### Status of the search among crystals that contain yttrium for a wanted shear modulus

Among 9 crystals that contain yttrium, I am looking for one with a shear modulus of 30.60 GPa, within 3.00 GPa. I calculate the shear modulus one candidate at a time with SevenNet-0 in SevenNet.

Here are the known values of the mean nearest-neighbour distance for the candidates, taken from earlier calculations.

| candidate | structure | mean nearest-neighbour distance (Å) |
|---|---|---|
| Y2Si2O7 | Fd-3m | 1.913 |
| YSc4InN6 | C2/m | 2.254 |
| YAl3 | Cu3Au type | 3.015 |
| Lu2YAlO6 | R-3 | 2.037 |
| La5YO9 | R3 | 2.383 |
| YSc2AlO6 | P-6m2 | 2.033 |
| YAs | rock salt | 2.922 |
| YSc2In2N5 | Imm2 | 2.305 |
| YTaGe2O8 | I-4 | 1.858 |

For crystals that contain yttrium, the shear modulus is mostly lower where the mean nearest-neighbour distance is larger, according to earlier results. This guided my choice.

1. Starting with YTaGe2O8, I get 69.69 GPa for the shear modulus.
2. The value is above the target. I therefore chose La5YO9, with its larger mean nearest-neighbour distance of 2.383 Å, and got 27.97 GPa.

This is the crystal I was looking for, so the search ends after two runs.